For Ir (fcc), which pressure brings the mean nearest-neighbour distance to 2.7050 Å, give or take 0.0007 Å? We find out by running revTPSS in VASP. Calculations can be done at 0, 1.5, 3 and 4.5 GPa and at no other settings.

A first run at 0 GPa comes out at 2.7100 Å. We are too high at the moment. Recall that pressure usually brings the atoms closer together. Following that, we try 3 GPa next, which gives 2.7032 Å. Since 0 GPa and 3 GPa bracket the target, the next run is at 1.5 GPa, between them, and gives 2.7066 Å. So the search ends without a match. Between 1.5 GPa and 3 GPa the result crosses 2.7050 Å, yet both results miss the tolerance. We report 1.5 GPa, which gives 2.7066 Å, as the closest. A linear estimate puts the target at about 2.2 GPa.